### Finding the biaxial strain in the plane normal to [001] that sets the volume per atom of AlN (zinc blende)

This search finds the biaxial strain in the plane normal to [001] for which the volume per atom of AlN (zinc blende) equals 10.57 Å³ within 0.01 Å³. Calculations: PBE, the unnamed code. The search is limited to -1, -0.5, 0 and +1 %. Runs at other settings are not possible.

First run: 0 %, giving 10.67 Å³. Because stretching a crystal usually gives it more volume, a result that is too high calls for a move toward −1 %. That run gives 10.57 Å³. That is close enough to 10.57 Å³. The search stops after two runs.